## Matching a wanted formation energy within crystals of four elements

Which of these 12 crystals of four elements has a formation energy of -1.81 eV/atom, within 0.10 eV/atom? We calculate the formation energy one candidate at a time with PBEsol in VASP 6.6.1.

Earlier calculations provide the volume per atom for every candidate, listed in the following table.

<table>
<tr><th>candidate</th><th>volume per atom (Å³)</th></tr>
<tr><td>Al3CuAs2Se2 (P-4m2)</td><td>22.1</td></tr>
<tr><td>CsTlSn2Cl6 (P4/mmm)</td><td>32.8</td></tr>
<tr><td>NiCuAgSn (Pm)</td><td>14.8</td></tr>
<tr><td>TiAlGa2O6 (R3)</td><td>9.7</td></tr>
<tr><td>ZrSn2Pb3O9 (P4/mmm)</td><td>13.8</td></tr>
<tr><td>SiSnPbC (Pm)</td><td>22.4</td></tr>
<tr><td>La2AlInO6 (R-3)</td><td>12.3</td></tr>
<tr><td>Cd4TeSeS2 (I-4)</td><td>27.8</td></tr>
<tr><td>Ba3TaRhO7 (I4mm)</td><td>14.7</td></tr>
<tr><td>Ba2LaCu3O7 (Pmmm)</td><td>13.6</td></tr>
<tr><td>MgCdCu2O4 (P3m1)</td><td>12.0</td></tr>
<tr><td>AlIn5Sb3As3 (P3m1)</td><td>30.4</td></tr>
</table>

Among crystals of four elements, a larger volume per atom has mostly gone with a higher formation energy in earlier results. That guides which candidate we try.

Starting with CsTlSn2Cl6, we get -1.22 eV/atom. That is too high, so the next pick has a smaller volume per atom: Cd4TeSeS2, at 27.8 Å³. It gives -0.53 eV/atom. Against the rule of thumb, Cd4TeSeS2 landed further from the target. The volume per atom clearly is not the whole story, so we keep going. Since that is too high, we choose Al3CuAs2Se2, with a smaller volume per atom of 22.1 Å³, and obtain -0.51 eV/atom. Al3CuAs2Se2 went the wrong way despite its volume per atom. So volume per atom alone does not decide it, and the search goes on. Since that is too high, we choose Ba2LaCu3O7, with a smaller volume per atom of 13.6 Å³, and obtain -1.89 eV/atom. So this crystal is the one we were looking for.